The problem is to find the share of In replaced by B at which the volume per atom of InAlN2 (Cm) reaches 12.633 Å³, within 0.200 Å³. Calculations with PBEsol in GPAW 26.7.0 are used to answer it. Only the settings 0, 33.3, 66.7 and 100 % may be used for runs. Intermediate values are not accessible.

Starting at 33.3 %, we obtain 10.901 Å³.

The result lies below the target. To learn in which direction to move, we make a second run at 0 % and obtain 12.727 Å³.

The result therefore meets the target within the tolerance. In total, two runs were needed.